# Search among crystals that contain strontium for a given formation energy

To find which of 16 crystals that contain strontium has a formation energy of -0.6878 eV/atom within 0.1000 eV/atom, I calculated the candidates one by one using SIESTA 5.4.2 at the PBEsol level.

Earlier calculations give the volume per atom for every candidate, as shown below.

```
candidate	structure	volume per atom (Å³)
BaSrPb4	P2/m	35.40
Sr2Li2AlSn	P6_3mc	27.52
Sr4Bi2PN	Amm2	29.99
BaSrZr2O6	Fm-3m	14.41
Sr5AlCd4	P4/mmm	30.07
Sr2ZrHfO6	P4mm	13.95
RbSrLaMoO6	F-43m	15.54
SrAgBi	P6_3/mmc	29.30
SrSi2	R-3m	24.40
SrAl2Si2	P-3m1	22.19
Sr3Cr2Br2O5	I4/mmm	16.25
Sr3Mn2Br2O5	I4/mmm	16.35
BaSrNb2O6	P4/mmm	13.31
Sr2VAlO6	P4/mmm	11.01
SrZrRuPbO6	Pmmm	13.01
SrSiAs2	I-42d	25.06
```

Among crystals that contain strontium, a larger volume per atom has mostly gone with a higher formation energy in earlier results. This guided the choice of candidates. A first calculation for Sr2Li2AlSn gave -0.3775 eV/atom. To bring the value down, I chose SrSiAs2, whose volume per atom is smaller at 25.06 Å³. Its result was -0.6685 eV/atom. Its value matches the target of -0.6878 eV/atom within the tolerance, so this is the crystal I was looking for.